For Te (P3_221), a lattice parameter c of 5.126 Å is wanted, with a tolerance of 0.030 Å. The share of Te replaced by Se is changed from run to run, and the lattice parameter c is calculated each time with PBE+D3(BJ) in VASP 6.6.1. Calculations can be run only at the following settings: 0, 16.7, 50, 91.7 and 100 %.

The search is started at 16.7 %, where 5.845 Å is obtained. So far the value is too high. One run is not enough to show which way to go, so the calculation is repeated at 50 %, giving 5.584 Å. Since the last step was in the right direction but too short, the next run is made at 91.7 %, further along. It gives 5.206 Å. Moving in the same direction as before, the next run is made at 100 %. This is done because the last step went the right way but not far enough. It gives 5.135 Å. The result is close enough to the target, 5.126 Å, and no further runs are needed. In total, four runs were made.

For reference, every run made so far is given below, in order.

```
share replaced (%)  c (Å)
16.7                5.845
50                  5.584
91.7                5.206
100                 5.135
```